**Picking out a crystal of wanted maximum zone-centre phonon frequency without LO shift from crystals that contain tungsten**

We search 11 crystals that contain tungsten for one with a maximum zone-centre phonon frequency without LO shift of 250 cm⁻¹, within 20 cm⁻¹, computing candidates one by one with PET-OMAD-S in UPET.

For each candidate, the volume per atom from earlier calculations is as follows.

```
candidate        volume per atom (Å³)
ZrTaW (Imma)                    18.53
WMoO6 (Imma)                    13.95
W2MoSi5Ge (Cm)                  13.59
W3As4 (I4/mmm)                  15.71
TaVWC2 (R3m)                    11.27
HfTiWC3 (P3m1)                  10.71
Hf3WO8 (P-4m2)                  10.53
WSeO6 (P4/mmm)                  12.91
W2Ge3 (I4/mmm)                  14.97
Ta4WMoC6 (P3m1)                 10.70
NbAl6W (Cmmm)                   15.22
```

Earlier results for crystals that contain tungsten show that those with a larger volume per atom mostly have a lower maximum zone-centre phonon frequency without LO shift. This guides the choice of candidates. For W2MoSi5Ge, the first candidate, the result is 407 cm⁻¹. With the result too high, we turn to NbAl6W, which has a larger volume per atom (15.22 Å³). Result: 404 cm⁻¹. The value lies above the target. Next is W3As4, whose volume per atom of 15.71 Å³ is larger, and it gives 257 cm⁻¹. With this result, the crystal that was looked for is found after three runs.